Here's a search through 15 crystals of two elements for an effective electron mass of 0.20 mₑ (tolerance 0.04 mₑ). Each effective electron mass is an r2SCAN+rVV10 calculation in VASP 6.6.1, done one candidate at a time.

Earlier calculations give the following band gap for the candidates:

| candidate | structure | band gap (eV) |
|---|---|---|
| CO2 | Cmce | 7.156 |
| SnBr2 | Pnma | 2.910 |
| TiO2 | P2_1/c | 2.553 |
| BiBr3 | P-31m | 2.935 |
| ZrO2 | Pnma | 4.849 |
| ZnO | rock salt | 1.521 |
| MoSe2 | R3m | 0.999 |
| Sn3O4 | P2_1/c | 2.041 |
| SnS | Pnma | 0.988 |
| GeO | Cmce | 2.066 |
| WSe2 | P6_3/mmc | 1.125 |
| SiS2 | Ibam | 3.109 |
| SiGe | zinc blende | 0.724 |
| HfO2 | P2_1/c | 4.590 |
| BiI3 | P-31m | 2.555 |

The earlier results for crystals of two elements point to a trend: a larger band gap mostly goes along with a larger effective electron mass. That's what guides the choice here. GeO comes first, at 0.39 mₑ. Too high. Moving to a smaller band gap, the next candidate is ZnO (1.521 eV), which gives 0.21 mₑ. It's within the tolerance, so this is the one. Total: two runs.